In this search, the setting that changes is the biaxial strain in its plane, and the goal is an ionisation energy of 6.17 eV for Hf2TiS6 (single layer), within 0.01 eV. All runs use PBEsol in Quantum ESPRESSO 7.5. It helps to keep in mind that the calculations cover just -0.5, 0, +0.5 and +1 %, and nothing beyond these settings.

We begin at 0 %, which gives 6.12 eV.

This falls short of the target. One result alone cannot tell us the direction to go, so we try -0.5 % next and get 6.08 eV.

Following a straight line through the latest two runs leads to roughly +0.62 %. At +0.5 %, the closest setting, the value is 6.17 eV.

This is close enough to the target of 6.17 eV, so the search stops after three runs.

For reference, all the runs mentioned so far are collected here in the order they were made.

| strain (%) | ionisation energy (eV) |
|---|---|
| 0 | 6.12 |
| -0.5 | 6.08 |
| 0.5 | 6.17 |